Using PBEsol in the unnamed plane-wave code, we search for the biaxial strain in the (11-20) plane at which GeSn2Te3 (P-3m1) has a mean nearest-neighbour distance of 3.025 Å, to within 0.004 Å. Calculations are available only at -2, -1, 0, +1 and +2 %.

We begin at 0 %, which gives 3.056 Å. The value so far is too high. Since stretching a crystal usually moves its atoms apart, the next run used -1 %, which gave 3.027 Å. The target of 3.025 Å is thus met within the tolerance, and the search stops here.